# Matching a wanted defect formation energy within titanium vacancies

Among 9 titanium vacancies, we look for a defect formation energy of 2.7 eV within 0.2 eV, calculating one candidate after another with PBE in VASP 6.6.1.

For each candidate, the outward shift of the neighbours is known from earlier calculations and is shown below.

```
candidate  crystal structure                                                defect  mean outward shift of neighbours (Å)
TiAl5CoMo             P4/mmm                          Ti vacancy, cell of 31 atoms                                   0.0
HfTi4N5                 C2/m            Ti vacancy (site 1 of 2), cell of 29 atoms                                   0.1
Ti2Al3Co3              P-4m2  Ti vacancy (next to 8 Al and 4 Co), cell of 31 atoms                                  −0.1
Ti3IrSi4              Pmc2_1            Ti vacancy (site 3 of 3), cell of 31 atoms                                  −0.1
ZrHfTi2O8                I-4            Ti vacancy (site 1 of 2), cell of 23 atoms                                   0.2
Ti2Zn                 I4/mmm                          Ti vacancy, cell of 26 atoms                                  −0.1
HfTi6N7                 C2/m            Ti vacancy (site 2 of 3), cell of 27 atoms                                   0.1
ZrTi2H3                 Ama2            Ti vacancy (site 1 of 2), cell of 23 atoms                                  −0.1
TiAlC2                  R-3m                          Ti vacancy, cell of 27 atoms                                   0.1
```

The choice is guided by earlier results for titanium vacancies: where the outward shift of the neighbours is larger, the defect formation energy is mostly higher as well.

1. We begin with the Ti vacancy in Ti3IrSi4, which gives 2.0 eV.
2. Since the value is below the target, we turn to the Ti vacancy in TiAl5CoMo, with a larger outward shift of the neighbours of 0.0 Å. It returns 2.2 eV.
3. A straight line through the last two results puts the target at an outward shift of the neighbours of about 0.2 Å. Of the remaining candidates, the Ti vacancy in ZrHfTi2O8 comes nearest (0.2 Å), and it gives 14.7 eV.
4. This is too high, so the next candidate has a smaller outward shift of the neighbours: the Ti vacancy in HfTi4N5, with 0.1 Å. It gives 2.6 eV.

This is within the tolerance, so this crystal is the one sought.